## How the biaxial strain in the (0001) plane can be chosen to give WMo3Te7Se (P3m1) a set strain normal to the plane

Using r2SCAN+rVV10 in VASP 6.6.1, we search for the biaxial strain in the (0001) plane at which the strain normal to the plane of WMo3Te7Se (P3m1) equals -0.76 % to within 0.08 %. We should keep in mind that runs are possible only at -1.5, -0.75, +0.75 and +1.5 %.

Our first run is made at -0.75 % and returns 0.39 %. To correct a value that is too high, we use the fact that a crystal that is stretched in a plane usually gets thinner across it. It points to +1.5 % as the next setting, for which we find -0.76 %. With -0.76 % at +1.5 %, the target of -0.76 % is reached, and the search ends after two runs.